This search covers 9 crystals of space group R3m. We seek a minimum direct gap of 0.8 eV within 0.1 eV. Each candidate is calculated in turn with PBE+D4 in VASP. All geometries had been optimized with PBEsol before this work.

The mean atomic mass is known for every candidate. It is listed below.

```
candidate    mean atomic mass (u)
MgZn4Te2Se3                  77.8
MgCdSeS                      61.9
AlBBiAs                      80.4
BaSrNF                       64.5
MgCd4Te2Se3                  96.6
LiInAsCl                     58.0
MgCdTe2                      98.0
Cd2SeS                       84.0
MgAlInO4                     32.9
```

Among crystals of space group R3m, those with a higher mean atomic mass mostly have a smaller minimum direct gap, according to earlier results. The search uses this trend.

A first calculation, for BaSrNF, gives 1.6 eV. Too high, so a crystal with a higher mean atomic mass is tried: Cd2SeS, at 84.0 u, which gives 0.7 eV. This is the crystal sought. In total, two runs were made.